Among 10 crystals of four elements, which one reaches a band gap of 3.33 eV within 0.08 eV? The band gap is calculated for a single candidate at a time, using PBE in CP2K 2026.2. We took the crystal structures as relaxed beforehand with PBEsol.

The table below lists the known mean atomic mass of each candidate.

| candidate | structure | mean atomic mass (u) |
|---|---|---|
| InCo3PbS2 | R-3m | 80 |
| Rb8GeSnS8 | F-43m | 63 |
| TiPd2PtSi4 | Pm | 71 |
| GaCuSeS | Cc | 61 |
| ZnSiH2O4 | Pm | 20 |
| Nb2VCN2 | P-6m2 | 46 |
| InRePb2O6 | Fm-3m | 81 |
| Zn3Ag3GeSn | Pm | 89 |
| Sc2AlInN4 | Pmmm | 36 |
| HfV3Si4Ge4 | C222 | 61 |

Among crystals of four elements, a higher mean atomic mass has mostly gone together with a smaller band gap in earlier results. This helps us decide which candidate to try.

For the first candidate, Rb8GeSnS8, the calculation gives 2.02 eV. That is too low, so next comes a crystal with a lower mean atomic mass: Sc2AlInN4, whose mean atomic mass is 36 u. It gives 0.86 eV. Sc2AlInN4 takes us further from the target, which the rule of thumb does not predict. The mean atomic mass alone does not decide the outcome, so the search goes on. To bring the result up, we choose ZnSiH2O4, whose mean atomic mass is lower at 20 u. The calculation gives 3.37 eV. Its value matches the target of 3.33 eV within the tolerance, so this is the crystal the search was meant to find.